To find the biaxial strain in the (0001) plane for which the mean nearest-neighbour distance of SiGe5 (P-3m1) equals 2.3841 Å within 0.0020 Å, we run a series of r2SCAN calculations in VASP. Runs are only possible at the following settings: -3, -2, -1 and 0 %.

We start at 0 %, which gives 2.4259 Å.

So far the value is too high. Since stretching a crystal usually moves its atoms apart, the next run moves to the side that this points to, with −1 %, and gives 2.4124 Å.

A linear estimate through the two most recent results points to about −3.1 %. At −3 %, the nearest setting available, we get 2.3830 Å.

The result falls within the tolerance, which completes the search in three runs.